How the biaxial strain in the (11-20) plane must be set to reach the wanted strain normal to the plane in CaMgO2 (R-3m)

We seek the biaxial strain in the (11-20) plane at which CaMgO2 (R-3m) has a strain normal to the plane of 1.85 % (tolerance 0.20 %). The strain normal to the plane is calculated with CHGNet 0.3.0, using the chgnet package. Restrict the search to -2, -1, +1 and +2 %, since these are the only settings at which runs can be carried out.

At -1 % the result is 0.88 %.

The value so far is too low. Since a crystal that is stretched in a plane usually gets thinner across it, the next setting to try is -2 %, which gives 1.89 %.

That lies within the tolerance, and the search is complete after two runs.